### Finding the pressure that gives CoPt2RuSi4 (Pm) the lattice parameter b we want

Which pressure gives CoPt2RuSi4 (Pm) a lattice parameter b of 3.400 Å, to within 0.003 Å? We find out by calculating with MACE-MPA-0 in MACE. We can only run calculations at 0, 1.5, 3, 4.5 and 6 GPa, so those are the settings we have to work with.

Running first at 4.5 GPa, we get 3.371 Å. Right now we are too low. Here the physics helps: pressure usually shortens the lattice parameters. That points us to 3 GPa, which gives 3.384 Å.

The linear estimate from the last two runs puts the target at about 1.2 GPa. So we go to 1.5 GPa, the nearest setting we have, which gives 3.398 Å. Close enough: the result sits within the tolerance, so the search ends here.